The goal is to find the pressure that brings the lattice parameter a of GaCu2Ir (Heusler) to 5.805 Å, with a tolerance of 0.008 Å. Each run is a PBEsol calculation in VASP. Keep in mind that runs exist for 0, 5, 10, 15 and 20 GPa only.

We start at 0 GPa and get 5.893 Å.

We move to 10 GPa, since the value so far is too high and pressure usually shortens the lattice parameters. This run gives 5.806 Å. That is close enough to the target of 5.805 Å, and we stop after two runs.